Setting the maximum zone-centre phonon frequency without LO shift of ZrNbN2 (P4/mmm) by varying the biaxial strain in the (110) plane

At what biaxial strain in the (110) plane does the maximum zone-centre phonon frequency without LO shift of ZrNbN2 (P4/mmm) reach 627.7 cm⁻¹, to within 6.0 cm⁻¹? We answer this with PBE calculations in VASP. Since calculations could be done at -3.6, -2.4, -1.2 and 0 % only, the question must be answered among these values.

A first calculation at 0 % yields 509.3 cm⁻¹. The first run used a setting at the end of the available range, and its result was too low. Only settings on one side therefore remain, and the next to try is −1.2 %, which gives 547.7 cm⁻¹. From a straight line through the two latest points, the target should lie at roughly −3.7 %. A run at −3.6 %, the nearest setting to this, yields 625.1 cm⁻¹. This lies within the tolerance, so 627.7 cm⁻¹ counts as reached after three runs in total.